Among 11 crystals of four elements, the search is for a crystal with a volume per atom of 13.425 Å³, allowing 0.500 Å³. Each candidate's volume per atom is computed in turn with LDA in CP2K.

The candidates are listed below together with their mean atomic mass, which is known beforehand.

| candidate | mean atomic mass (u) |
|---|---|
| Sc2Al2GaAs5 (Imm2) | 58.8 |
| SnGeSiC (R3m) | 57.9 |
| YAlIn2N4 (P1) | 50.2 |
| Mg2ZnCuO4 (Pmmm) | 30.2 |
| CaZr2PbO6 (P4/mmm) | 52.6 |
| MgZn3C4N8 (R-3m) | 23.8 |
| ZnGePbS4 (R3m) | 67.6 |
| ZrTiN2O (I4mm) | 36.6 |
| Al2GaIn2N5 (R3m) | 42.3 |
| Ga3InAsN3 (Cm) | 55.1 |
| AlIn2AsP2 (P3m1) | 65.6 |

In crystals of four elements, as earlier calculations show, a higher mean atomic mass mostly coincides with a larger volume per atom. The search takes this tendency as its guide. Calculated first, Ga3InAsN3 has a volume per atom of 14.640 Å³. The result exceeds the target, and the search turns to a lower mean atomic mass. The choice is CaZr2PbO6, at 52.6 u, which yields 13.618 Å³. That matches the target of 13.425 Å³, so this crystal is the one being looked for.